Hf (hcp): solving for the pressure that yields a given lattice parameter a

At what pressure does Hf (hcp) reach a lattice parameter a of 3.1208 Å, to within 0.0020 Å? To find out, we run CHGNet 0.3.0 calculations in the chgnet package at several settings. Calculations are possible at 0, 1.5, 3 and 4.5 GPa, and at no other settings.

Our first setting is 0 GPa, which gives 3.1637 Å. So far the value is too high, and pressure usually shortens the lattice parameters. That points to 3 GPa as the next setting, and it gives 3.1339 Å. A straight line through the last two runs reaches the target at about 4.3 GPa. The nearest available setting is 4.5 GPa, which gives 3.1195 Å. Since the value is within the tolerance, the workflow stops at this point.